Using LDA in GPAW 26.7.0, we searched among 11 crystals that contain tin for one whose density is 6.00 g/cm³, allowing a deviation of 0.10 g/cm³, and calculated the candidates one by one.

The mean atomic mass of every candidate is already known and is listed in the table below.

```
candidate      structure  mean atomic mass (u)
Mg2SiSnN4            I-4                    31
Ba2Sr4SnPbO2       P-4m2                    98
SnSiO4               I-4                    35
YPt2Sn           Heusler                   149
Sn3N4              Fd-3m                    59
Be2SiSnN4           Ama2                    28
Ge7Sn                 R3                    78
GeSnPb2            P-4m2                   151
Zn3Sn         Cu3Au type                    79
GeSn3Te4             R3m                   117
TaSnS4             P-6m2                    71
```

For crystals that contain tin, previous results indicate that the density tends to be higher where the mean atomic mass is higher, and the choice of the next candidate followed this trend. The search opened with YPt2Sn, which gave 13.39 g/cm³. That was higher than wanted, so the search continued with Be2SiSnN4, which has a lower mean atomic mass at 28 u. Its result was 4.87 g/cm³. Following a straight line through the previous two results, we looked for a mean atomic mass near 44 u. The best match left was SnSiO4, with 35 u, and it gave 3.41 g/cm³. The value for SnSiO4 went the wrong way, contrary to the rule we had assumed, so other influences besides the mean atomic mass must play a part. We kept searching. Since the value lay below the target, the next candidate was Ge7Sn, which has a higher mean atomic mass of 78 u, and its calculation returned 6.07 g/cm³. That matches the target of 6.00 g/cm³, and the search was complete.